Which share of Cl replaced by F gives Cs2InAgCl6 (Fm-3m) a density of 4.01 g/cm³, within 0.07 g/cm³? To find out, we ran r2SCAN calculations in VASP 6.6.1 at several settings. Only the settings 0, 33.3, 66.7, 83.3 and 100 % were available for the runs.

The initial setting is 33.3 %, and it gives 4.29 g/cm³. This is too high, and a single run does not show which way to go. A second run at 66.7 % gives 4.59 g/cm³. Drawing a straight line through the two most recent points gives roughly 2 % for the target. The closest setting we can use is 0 %, and it yields 4.01 g/cm³. This is within the tolerance of the target, so the search ends here.